# Searching crystals that contain selenium for a target density of states near the Fermi level

Among 10 crystals that contain selenium, we search for a density of states near the Fermi level of 0.766 states/eV per atom, with a tolerance of 0.020 states/eV per atom. The density of states near the Fermi level is calculated for one candidate after another, with PBE+D3(BJ) in GPAW.

The following table gives the volume per atom of every candidate, taken from earlier calculations.

```
candidate    structure  volume per atom (Å³)
HfNbPtSe6         P3m1                  22.0
ZrTaSe4           P2/m                  22.4
TaWSe2S2          C2/m                  19.2
NbPt2Se6          C2/m                  21.2
Sn3Te2Se4        P-3m1                  27.0
NbSeO           P6_3mc                  16.5
VTeSe             P3m1                  21.4
TaBiSe2O2         P3m1                  18.7
Ta2NbTe4Se2         Cm                  23.5
NbPtSe4           P2/m                  21.3
```

I used a trend from earlier results for crystals that contain selenium. In these, a larger volume per atom mostly comes with a lower density of states near the Fermi level.

1. Our first candidate is Ta2NbTe4Se2, with a calculated density of states near the Fermi level of 0.344 states/eV per atom.
2. The value is too low, so the next crystal needs a smaller volume per atom. We try TaWSe2S2 (19.2 Å³) and get 0.493 states/eV per atom.
3. This is too low. So we pick a crystal with a smaller volume per atom: NbSeO, with 16.5 Å³. It gives 1.227 states/eV per atom.
4. Fitting a straight line to the last two results, we expect the target at a volume per atom of about 18.2 Å³. The best match left is TaBiSe2O2, with 18.7 Å³. This gives 0.756 states/eV per atom.

It meets the target within the tolerance. The search needed four runs to find this crystal.